At what pressure does the lattice parameter b of TiAl3CuPt (Amm2) reach 3.68 Å, within 0.01 Å? Calculations with r2SCAN in VASP 6.6.1 answer the question. The calculations could be run only at 0, 1.5, 3 and 6 GPa.

The search begins at 0 GPa, which gives 3.71 Å. The result is too high. Basic physics says that pressure usually shortens the lattice parameters. This makes 3 GPa the sensible next setting. It returns 3.68 Å. This result is close enough to the target of 3.68 Å. The search is over after two runs.